We want a volume per atom of 15.44 Å³ for SiO2 (I-42d), within 0.03 Å³. The setting to change is the biaxial strain in the (001) plane. All runs are PET-OMAD-S calculations in UPET. We can only run the calculation at 0, +0.75, +1.5 and +2.25 %. No other settings are available.

We begin with 0 % and obtain 15.25 Å³. From physics we know that stretching a crystal usually gives it more volume. The current value is too low, so we move to +1.5 %. The result is 15.62 Å³. A linear estimate puts the target at about +0.77 %. We choose the nearest setting, +0.75 %. The run gives 15.43 Å³. That is within the tolerance, so the search stops here.